It is to be found which of 9 crystals of space group C2/m reaches a mean nearest-neighbour distance of 2.80 Å to within 0.03 Å. For this, PBEsol calculations in SIESTA are run on one candidate at a time. The table below lists the known mean atomic mass of each candidate.

```
candidate   mean atomic mass (u)
Zn2Al3                        42
Sr2LaTaAs4                    99
Ta2ZnO6                       58
Si5Ge                         36
FeSe4                         74
Hf3N4                         84
AlGaO3                        29
MgHgSe10                      85
Pt2WSnS8                      79
```

For crystals of space group C2/m, it is known from earlier results that a higher mean atomic mass mostly goes with a larger mean nearest-neighbour distance. Candidates are chosen with this in mind. A first calculation was made for Zn2Al3, giving 2.75 Å. The value is too low. The search moves to a higher mean atomic mass. For Ta2ZnO6, with 58 u, the result is 1.88 Å. The result for Ta2ZnO6 moved away from the target, against the rule of thumb, so the mean atomic mass is evidently not all that counts. The search was continued. To bring the result up, a candidate with a higher mean atomic mass is needed. The next calculation is for Sr2LaTaAs4, with a mean atomic mass of 99 u, and gives 2.81 Å. Since this crystal meets the target, it is taken as the result of the search, which required three runs.